**ScHf3 (P6_3/mmc): strain along [0001] under uniaxial stress required for a specified uniaxial stress**

The task is to find the strain along [0001] under uniaxial stress at which the uniaxial stress of ScHf3 (P6_3/mmc) reaches 1.259 GPa, within 0.200 GPa. Each run is a PBE calculation in VASP 6.6.1. Calculations can be performed at -1.6, -0.8, +0.8 and +1.6 % only.

The search starts at -0.8 %, where the result is -1.269 GPa. It is known that more stretching needs more tensile stress. As the value so far is too low, +1.6 % is the appropriate next setting. It yields 2.315 GPa. The linear estimate from the last two runs is about +0.89 %. The run at +0.8 %, the closest available setting, gives 1.204 GPa. This is within the tolerance of the target, and the search ends after three runs.